Goal: find which of 11 crystals of space group Cm that contain phosphorus has a band gap of 1.590 eV, within 0.060 eV. The band gap is calculated for one candidate at a time with GLLB-SC in GPAW. Geometries come from an earlier relaxation with PBEsol.

Known mean atomic mass of each candidate:

| candidate | mean atomic mass (u) |
|---|---|
| Ga3As2P | 65.00 |
| Al2Ga3AsP4 | 46.20 |
| Al5GaP6 | 32.54 |
| AsP2N5 | 25.86 |
| AlGaIn3P5 | 59.60 |
| Ga2AsP | 61.34 |
| Al2GaIn2P5 | 50.82 |
| Ga5AsP4 | 54.74 |
| Ga4SbAs2P3 | 64.34 |
| Al2Ga2SbAsP2 | 56.51 |
| Al8AsP7 | 31.72 |

The choice follows earlier results for crystals of space group Cm that contain phosphorus: those with a higher mean atomic mass mostly have a smaller band gap.

1. The first candidate is Al2GaIn2P5. Its band gap comes out as 2.676 eV.
2. Since the value is too high, Ga3As2P is tried next for its higher mean atomic mass of 65.00 u. It gives 1.586 eV.

The search ends here, with this crystal as the answer.